# The volume per atom of Co3Ge2Se2 (R-3m) as a function of strain along [0001] under uniaxial stress: work so far

For Co3Ge2Se2 (R-3m), the task is to tune the strain along [0001] under uniaxial stress until the volume per atom is 14.27 Å³, within 0.02 Å³. Each setting is calculated with PBEsol in VASP 6.6.1. Only the settings -2.4, -1.2, 0, +1.2 and +2.4 % are available for runs.

At −2.4 %, the starting point, the result is 14.11 Å³. Our current value was too low. Physics helps here: stretching a crystal usually gives it more volume. That fixes the side of the next setting, −1.2 %, and the run there gave 14.18 Å³. Taking a straight line through the last two runs, we expect the target near +0.3 %. The run at 0 %, the nearest setting available, gives 14.26 Å³. This result is inside the tolerance, so the search is complete.